Which of the 13 crystals of space group P3m1 has a net spin moment per atom of 0.868 μB, give or take 0.060 μB? I checked one candidate at a time with PBEsol calculations in Quantum ESPRESSO.

Earlier calculations already give the mean nearest-neighbour distance of every candidate, listed below.

```
candidate,mean nearest-neighbour distance (Å)
MnCoPt2,2.55
Zn3CuO4,1.96
VSi3C4,1.89
MnFePd9Pt,2.69
ZrHfCrN3,2.16
NiPdPt,2.57
CoNi2Pd,2.46
CrCoTeSe,2.57
TiAlInP3,2.41
Mn3Cu3Sb2As,2.51
MnHgS2,2.42
TaCrN2,1.91
Zn5CoO6,1.96
```

Earlier results for crystals of space group P3m1 show that those with a larger mean nearest-neighbour distance mostly have a larger net spin moment per atom as well, so I used that to guide the choice.

First up was NiPdPt, with a result of 0.487 μB.

To bring the value up, I chose MnFePd9Pt, with a larger mean nearest-neighbour distance of 2.69 Å, and it gave 0.830 μB.

Since this is within the tolerance, this crystal is the answer, found after two runs.